Task: find the pressure at which AlGaIn2S6 (P-6m2) has a volume per atom of 20.49 Å³ (tolerance 0.02 Å³). Method: PET-OMat-S+D3(BJ), in UPET. Restriction: the setting is limited to 0, 0.5, 1, 1.5 and 2 GPa.

The first run is at 0 GPa and gives 20.75 Å³. It is known that pressure lowers the volume per atom. With the value too high, the search moves to 0.5 GPa, which gives 20.62 Å³. The last two runs, joined by a straight line, put the target near 1.00 GPa. Run at 1 GPa, the closest available: 20.50 Å³. This is within the tolerance, and the search ends.

Summary of runs in the sequence carried out:

```
pressure (GPa),volume per atom (Å³)
0,20.75
0.5,20.62
1,20.50
```